Selecting from crystals of space group Pm by formation energy

This example searches 11 crystals of space group Pm for a formation energy of −1.281 eV/atom, within 0.040 eV/atom. Using VASP 6.6.1 with r2SCAN+D3(BJ), we calculate the candidates one by one. Earlier calculations already give the volume per atom of each candidate, as listed in the table below.

```
candidate   volume per atom (Å³)
CuSn5O6                    17.01
Al8Se7S                    24.46
TaNbMo2S8                  18.48
NbMo3Se2S6                 18.85
Hg4Se3S                    26.79
ReW3Te6Se2                 24.98
TiSn3Se7S                  24.92
WMo3Te8                    25.80
WMo3S8                     18.19
WMo3Se8                    21.00
In2SeS                     27.99
```

For crystals of space group Pm, a larger volume per atom has mostly gone together with a higher formation energy in earlier results. We use this to decide which candidate to try.

Our first choice is In2SeS, and its formation energy turns out to be −0.703 eV/atom. This is too high, so a crystal with a smaller volume per atom comes next: WMo3Se8, with 21.00 Å³. It gives −0.609 eV/atom. The result for WMo3Se8 moved away from the target, against the rule of thumb. So the volume per atom is not all that counts. The search continues. Since the value exceeds the target, the next candidate should have a smaller volume per atom. The choice falls on CuSn5O6 (17.01 Å³), which gives −1.264 eV/atom. This matches the target within the tolerance, so this crystal is the one we were looking for.